The task is to find the thickness of a film with (10-10) faces at which ZnTe (wurtzite) has a minimum direct gap of 1.689 eV, to within 0.030 eV. Each run uses PBE in SIESTA 5.4.2. Runs can only be done at 3.8, 7.5, 11.3 and 15.1 Å. Nothing in between is available.

A first run at 3.8 Å gives a value of 2.232 eV.

With the first run at an extreme setting giving too high a value, there was only one way to go, and 7.5 Å was run next, giving 1.841 eV.

The last step went the right way but not far enough, so the next run is at 11.3 Å. It gives 1.680 eV.

This lies within the tolerance, and the search ends.